Our goal was a lattice parameter c of 6.26 Å, within 0.01 Å, for MnS (wurtzite). The question was which pressure gave this, and we found out by calculation with PBEsol in VASP. We could only run calculations at 0, 1.5, 3 and 4.5 GPa, so we limited the search to these settings.

We started at 0 GPa and got 6.34 Å. We were too high at this stage. Since pressure usually shortens the lattice parameters, we moved to 1.5 GPa, on the side that should correct this. That run gave 6.28 Å. We had moved the right way but not far enough. The next run, further on at 3 GPa, gave 6.22 Å. The search finished with no match. Between the neighbouring settings 1.5 GPa and 3 GPa the result passed through the target of 6.26 Å, but neither run came within the tolerance. The closer of the two was 1.5 GPa, which gave 6.28 Å. A straight line through both results reached the target at about 2.0 GPa.

The runs described so far are gathered in the following table, in the order in which they were done.

```
pressure (GPa)	c (Å)
0	6.34
1.5	6.28
3	6.22
```